Calculations with LDA in CP2K 2026.2 are used to find the pressure at which LaB6 (Pm-3m) has a maximum zone-centre phonon frequency without LO shift of 1346.2 cm⁻¹, within 4.0 cm⁻¹. Only the settings 0, 2, 4, 6 and 8 GPa are available for runs.

The search is started at 2 GPa, where 1310.3 cm⁻¹ is obtained. This is too low, and one run does not show which way to go, so a second run is made at 6 GPa. It gives 1346.7 cm⁻¹.

With this, 1346.2 cm⁻¹ is reached within the tolerance, and no further setting is tried. Interpolation between the runs places exactly 1346.2 cm⁻¹ at about 5.95 GPa.